### Selecting from crystals of space group P-4m2 a crystal with a wanted minimum direct gap

Task: search 11 crystals of space group P-4m2 for a minimum direct gap of 1.8 eV within 0.1 eV, running LAK in VASP 6.6.1 for one candidate at a time. A separate method, PBEsol, was used to relax the structures first.

The mean atomic mass of each candidate is already known:

```
candidate  mean atomic mass (u)
Zn2TeSe                      84
MgZnTe2                      86
HfTiO4                       48
ZrHfO4                       56
ZrHf3O8                      63
CdPbSe2                     119
ZrHfGe2O8                    45
SiGeSn2O8                    39
NbAlO4                       31
ZrHf3Se8                    105
Zr3HfO8                      48
```

For crystals of space group P-4m2, earlier results show that those with a higher mean atomic mass mostly have a smaller minimum direct gap, so the choice follows mean atomic mass.

First, ZrHfO4. Its minimum direct gap comes out as 5.1 eV. Since the value is too high, CdPbSe2 follows, its mean atomic mass being higher at 119 u. It yields 1.6 eV. A linear estimate places the target at about 115 u in mean atomic mass. Of the remaining crystals, ZrHf3Se8 (105 u) is nearest. Result: 0.7 eV. The value for ZrHf3Se8 is further off than before, against the rule of thumb. Mean atomic mass is not all that matters, and the search continues. Since the value is too low, Zn2TeSe follows, its mean atomic mass being lower at 84 u. It yields 1.9 eV. This is the one looked for. It agrees with 1.8 eV within the tolerance.